Task: find the strain along [010] under uniaxial stress at which the transverse strain of Zn2As3I (C2/c) reaches −0.228 %, within 0.040 %. We answer this with PBE calculations in GPAW 26.7.0. Pick the setting from this list: -1.5, -0.75, +0.75 and +1.5 %. Other values cannot be run.

Run 1 is at +1.5 %. We get −0.399 %. The value so far is too low. Since a crystal that is stretched in one direction usually shrinks across it, we move to −0.75 %. It gives 0.211 %.

A straight line through the last two runs reaches the target at about +0.87 %. The nearest available setting is +0.75 %. It gives −0.206 %. The result is within the tolerance. The search is done.

All runs are collected in the following table, in the order in which they were made.

\begin{tabular}{lr}
\hline
strain (\%) & transverse strain (\%) \\
\hline
1.5 & -0.399 \\
-0.75 & 0.211 \\
0.75 & -0.206 \\
\hline
\end{tabular}